### WMoTeSe3 (Cm): solving for the strain along [001] under uniaxial stress that yields a given effective hole mass

This search looks for the strain along [001] under uniaxial stress that brings the effective hole mass of WMoTeSe3 (Cm) to 0.956 mₑ within 0.005 mₑ, using the unnamed plane-wave code with r2SCAN+rVV10. Calculations are possible at -1, 0, +1 and +2 %, and at no other settings.

The first run, at -1 %, gives 1.050 mₑ.

With the first run at the end of the range already too high, every remaining candidate lies on one side. The workflow picks +1 % and obtains 0.989 mₑ.

From the last two runs, a linear estimate lands at about +2.1 %. The closest setting we have is +2 %. There the value is 0.959 mₑ.

The result falls within the tolerance, which completes the search.